Locating a specified formation energy among crystals of space group R3m

Among 8 crystals of space group R3m, the search looks for one with a formation energy of −0.824 eV/atom, within 0.020 eV/atom. Each candidate is calculated separately with PBE+D3 in VASP. Values of the mean nearest-neighbour distance, known from earlier calculations, are available for every candidate:

| candidate | mean nearest-neighbour distance (Å) |
|---|---|
| Ga2SeS | 2.4140 |
| Zn2SeS | 2.3616 |
| BiSbTe3 | 3.0787 |
| AgInTe2 | 2.7627 |
| Be3CdSeS3 | 2.1722 |
| ZnBe3SeS3 | 2.1498 |
| Al2AsP | 2.4015 |
| Al2SeS | 2.3889 |

Earlier results for crystals of space group R3m show that those with a larger mean nearest-neighbour distance mostly have a higher formation energy. The search uses this to choose the next candidate. Calculation of ZnBe3SeS3 comes first and gives −0.921 eV/atom. To raise the result, the search moves to a larger mean nearest-neighbour distance, choosing Be3CdSeS3 (2.1722 Å). Its result is −0.814 eV/atom. With this value inside the tolerance, the crystal is the one sought, and the workflow finishes after two runs.